I search for the thickness of a film with (100) faces that gives AlBN2 (Pmn2_1) an electron affinity of 2.248 eV (tolerance 0.030 eV), calculating with PBE0@PBE in GPAW. Before these calculations I had relaxed all crystal structures with PBEsol. Runs are possible at 4.2, 7.1, 9.9 and 12.7 Å only, so I have to work with those points.

First run at 9.9 Å: 1.571 eV. Too low. With a single run I cannot tell the direction, so I make a second run at 12.7 Å, which gives 1.550 eV. Moving this way makes it worse, so the next run is at 7.1 Å instead. Result: 1.666 eV. That moved the right way but not far enough, so I go further, to 4.2 Å. It gives 2.242 eV. The result matches the target of 2.248 eV closely enough, so I end the search.